MgF2 (rutile): adjusting thickness of a film with (100) faces to reach a set mean nearest-neighbour distance

Goal: a mean nearest-neighbour distance of 1.9675 Å (within 0.0020 Å) for MgF2 (rutile), reached by changing the thickness of a film with (100) faces. Calculations were done with PBEsol+D3 in SIESTA. Runs were only possible at 4.7, 7, 9.4 and 11.7 Å.

We started at 7 Å, which gave 1.9581 Å. The value was below the target. Since the direction was not yet known, we tried 9.4 Å next and got 1.9663 Å. The value was within the tolerance, so we stopped after two runs.